## Target volume per atom for BaZrN2 (R-3m) and the biaxial strain in the (10-10) plane that gets there

Aim: find the biaxial strain in the (10-10) plane at which BaZrN2 (R-3m) has a volume per atom of 16.33 Å³, within 0.04 Å³. The runs use MACE-MPA-0 in MACE 0.3.16. For reference, the available settings are -1.6, -0.8, 0, +0.8 and +1.6 %, and no others.

A first calculation at 0 % comes out at 16.13 Å³. +0.8 % was chosen next because stretching a crystal usually gives it more volume and the last value was too low. It comes out at 16.32 Å³. +0.8 % gives 16.32 Å³, close enough to 16.33 Å³. Search closed after two runs.